## Screening crystals that contain tellurium by density

Candidates from a set of 13 crystals that contain tellurium are calculated one at a time with PBE in VASP 6.6.1, until one shows a density of 6.323 g/cm³ within 0.100 g/cm³. Each candidate's mean atomic mass, known in advance, appears in the table below.

```
candidate      structure  mean atomic mass (u)
Mn2Cd2Te3Se         P3m1                 99.56
ZnCdTe2             P3m1                108.25
ZrCrAgTe4           P2/m                108.78
Ge5Te3SeS             Cm                 85.70
Mg2ZnCdTe4            Pm                 92.10
Zn8Te3Se2S3           Pm                 72.50
NbBiTe2            P-3m1                139.27
B2TeS2            I4_1md                 42.67
RuTeSe            Pmn2_1                102.55
Mg2ZnCdTe2Se2       Cmm2                 79.94
Y6TeO12              R-3                 44.90
Ga2In3Te3Se2        C2/m                102.46
FeAgTeO              R3m                 76.83
```

We rely on earlier results for crystals that contain tellurium, in which a higher mean atomic mass mostly accompanies a higher density, to select among the candidates. A first calculation for ZnCdTe2 gives 5.475 g/cm³. Since the result is too low, the next candidate has a higher mean atomic mass. For NbBiTe2 (139.27 u), we obtain 8.186 g/cm³. The straight line through the last two results meets the target at a mean atomic mass of about 117.95 u, so ZrCrAgTe4, with 108.78 u, comes next. It gives 6.327 g/cm³. This crystal therefore matches the target of 6.323 g/cm³, and the search stops after three runs.